## Matching a wanted electron affinity within a set of films with (010) faces

The aim is to find, among 14 films with (010) faces, a crystal whose electron affinity is 4.934 eV to within 0.100 eV. Candidates are calculated one after another using PBE in GPAW with local orbitals. The crystal structures had been relaxed beforehand with PBEsol.

The band gap of each candidate is known from earlier calculations and is listed below.

```
candidate         crystal structure                     film  band gap (eV)
Al2GaInP4(010)                   Cm                    7.9 Å          1.403
Al2GaAsP2(010)                 Imm2                    5.9 Å          0.276
ZrTiS4(010)                  P2_1/m                    5.5 Å          0.517
Al2GaInN4(010)                    –  12 Å, Ga at the surface          1.363
ScAl2InN4(010)                    –  12 Å, Sc at the surface          1.266
InAlN2(010)                       –  12 Å, In at the surface          1.010
GaCuSeS(010)                     Cc                    7.7 Å          1.318
Ta2O5(010)                     Cmmm                   13.0 Å          0.744
Si2GeN4(010)                 P2_1/m                    6.0 Å          1.650
OsSbSe(010)                  P2_1/c                    6.3 Å          0.224
ZrHf2O6(010)                      –   8 Å, Zr at the surface          2.015
HfO2(010)                         –   8 Å, Hf at the surface          1.913
Al3Ga2As2P3(010)                 Cm                    3.9 Å          1.996
ZrHfO4(010)                    Pmmn                    8.9 Å          2.975
```

In earlier results for films with (010) faces, the band gap and the electron affinity mostly move in opposite directions, so that a larger band gap tends to accompany a smaller electron affinity. This informs the choice of candidate.

For the first candidate, ZrTiS4(010), the electron affinity comes out as 5.599 eV.

The result is too high, so a crystal with a larger band gap is taken next: Ta2O5(010), with a band gap of 0.744 eV. It gives 4.836 eV.

This candidate satisfies the target within the tolerance, which completes the search after two runs.